# Searching among crystals that contain hafnium for a wanted maximum zone-centre phonon frequency without LO shift

We want to find, among 9 crystals that contain hafnium, a crystal with a maximum zone-centre phonon frequency without LO shift of 609.0 cm⁻¹, allowing 20.0 cm⁻¹ either way. The maximum zone-centre phonon frequency without LO shift is calculated for one candidate after another with PET-MAD-S 1.6 in UPET. Here is the bulk modulus for each candidate, as found in earlier calculations.

| candidate | structure | bulk modulus (GPa) |
|---|---|---|
| HfCdMoO6 | P312 | 126 |
| Hf2AlCu | Heusler | 118 |
| ZrHf4N5 | R-3m | 224 |
| HfSnTe2S2 | Imma | 35 |
| HfMoC2 | P4/mmm | 267 |
| HfTi2C3 | C2/m | 226 |
| Hf2TaC3 | Immm | 235 |
| HfTiSe4 | Imma | 44 |
| HfWN | Cm | 264 |

Earlier results tell us something helpful about crystals that contain hafnium: those with a higher bulk modulus mostly have a higher maximum zone-centre phonon frequency without LO shift. We let this guide the search.

The first candidate is ZrHf4N5, and its maximum zone-centre phonon frequency without LO shift comes out as 522.9 cm⁻¹.

Too low. The next candidate should have a higher bulk modulus, so we take HfMoC2, at 267 GPa, and get 624.9 cm⁻¹.

This is within the tolerance of the target, so this crystal is the one we were looking for.